We search 11 crystals that contain zirconium for a maximum zone-centre phonon frequency without LO shift of 365.98 cm⁻¹, within 20.00 cm⁻¹, running PET-MAD-S 1.6 in UPET 0.3.1 on a single candidate at each step. Earlier calculations provide the following values of the volume per atom for the candidates.

```
candidate  structure  volume per atom (Å³)
ZrTi2NbN4       Cmmm                10.591
ZrTaSi2       Pmc2_1                16.165
Zr2TiVSi4       Pmmm                15.870
ZrAlB4          Pmmm                 9.652
MgZr3         I4/mmm                22.771
ZrHf2NbN4      P-6m2                11.408
ZrHfTi2O8       Cmm2                11.535
ZrNbSiGe        Pmm2                17.543
Li2ZrWO6          R3                10.667
Zr2Nb2CN3       R-3m                11.690
ZrMo2N3     P6_3/mmc                10.608
```

Earlier results for crystals that contain zirconium show that those with a larger volume per atom mostly have a lower maximum zone-centre phonon frequency without LO shift. This guides the choice of the next candidate.

We start with ZrHf2NbN4, which gives 660.07 cm⁻¹. Since the value is too high, the next choice is ZrNbSiGe, with a larger volume per atom of 17.543 Å³. The calculation returns 357.54 cm⁻¹. With this result, the crystal matches the target, and the search finishes.